# Choice of share of Se replaced by S for a target band gap in WSe2 (single layer)

Task: find the share of Se replaced by S that brings the band gap of WSe2 (single layer) to 1.637 eV (tolerance 0.010 eV). Method: PBE, program: CP2K 2026.2. Admissible settings: 0, 33.3, 50, 83.3 and 100 %. No intermediate values can be computed.

The search begins at 50 %, where the value is 1.665 eV. Too high, direction unknown. Second run at 0 %: 1.548 eV.

The linear estimate from the last two runs is about 38 %. The next run is at the nearest setting, 33.3 %, and gives 1.630 eV. The tolerance is met, so no further run is needed.

The following table gives all runs in chronological order.

| share replaced (%) | band gap (eV) |
|---|---|
| 50 | 1.665 |
| 0 | 1.548 |
| 33.3 | 1.630 |